For InAlN2 (P3m1), the strain along [0001] under uniaxial stress is sought at which the maximum zone-centre phonon frequency without LO shift equals 698.6 cm⁻¹ to within 2.0 cm⁻¹. The calculations use PBE in VASP 6.6.1. The available settings are limited to -1, 0, +1 and +2 %, and no runs can be made at other values.

Starting at +2 %, the result is 668.9 cm⁻¹. Since the first run was made at an extreme setting and returned a value that was too low, the search can continue in one direction only. The next run used +1 % and gave 680.3 cm⁻¹. By a linear estimate from the last two runs, the target lies near -0.6 %. The closest available setting, -1 %, gives 699.9 cm⁻¹. This is within the tolerance, and the search ends here.

For reference, the runs are collected in the following table in the order carried out.

```
strain (%)	max. phonon at Γ, no LO shift (cm⁻¹)
2	668.9
1	680.3
-1	699.9
```